Which of 11 elemental crystals has a Drude plasma energy of 8.1 eV, within 0.1 eV? To find out, I calculated the Drude plasma energy for one candidate at a time. I used PBEsol in Elk 10.4.9. These calculations start from structures that had already been relaxed with PBE.

We begin with known values. The following table gives the Fermi velocity of each candidate from earlier calculations.

| candidate | mean Fermi velocity (×10⁵ m/s) |
|---|---|
| Au (fcc) | 13.1 |
| Pb (fcc) | 13.6 |
| Pt (fcc) | 4.1 |
| Nb (bcc) | 5.5 |
| Re (fcc) | 7.2 |
| K (bcc) | 8.3 |
| V (bcc) | 3.9 |
| Cu (fcc) | 10.7 |
| Pd (fcc) | 2.8 |
| Al (fcc) | 15.0 |
| Ta (bcc) | 5.9 |

Among elemental crystals, a higher Fermi velocity mostly goes with a higher Drude plasma energy. This is known from earlier results. It helps us choose the next candidate.

I started with Re. The calculation gives 9.4 eV. This is too high. The next choice is Pt, which has a lower Fermi velocity of 4.1 ×10⁵ m/s. Its result is 8.5 eV. This result is too high. So the next candidate should have a lower Fermi velocity. I chose Pd, with a Fermi velocity of 2.8 ×10⁵ m/s. It gives 7.1 eV. I drew a straight line through the last two results. It meets the target at a Fermi velocity of roughly 3.7 ×10⁵ m/s. V is nearest to this, with 3.9 ×10⁵ m/s, and gives 8.1 eV. This crystal meets the target. No further candidates need to be checked.